The task is to find the pressure at which Co8SiGe3 (Imm2) has a lattice parameter a of 3.905 Å, to within 0.003 Å. Each run uses PBEsol in VASP 6.6.1. Runs can only be done at 0, 4, 8 and 16 GPa. Nothing in between is available.

The search begins at 8 GPa, with a result of 3.886 Å.

So far the result is too low. It is known that pressure usually shortens the lattice parameters. This points to 0 GPa as the next setting, and it gives 3.923 Å.

A straight line through the last two runs reaches the target at about 3.9 GPa. The nearest available setting is 4 GPa, which gives 3.905 Å.

This meets the tolerance, which ends the search after three runs.